## Finding the biaxial strain in the (001) plane that gives TiMoP (Pmn2_1) the wanted volume per atom

I want to know at which biaxial strain in the (001) plane the volume per atom of TiMoP (Pmn2_1) comes to 14.49 Å³, within 0.03 Å³. To find out, I run PET-MAD-S 1.6 calculations in UPET 0.3.1. I can only run the calculation at the following settings: -1.2, 0, +1.2 and +2.4 %.

A run at 0 % comes first, and it yields 14.25 Å³. My result is too low at this point. Since stretching a crystal usually gives it more volume, the next setting should be +2.4 %. It gives 14.70 Å³. If I draw a straight line through the last two results, it meets the target near +1.3 %. I run the closest available setting, +1.2 %, and obtain 14.47 Å³. This result lies within the tolerance of the target value, so no further run is needed.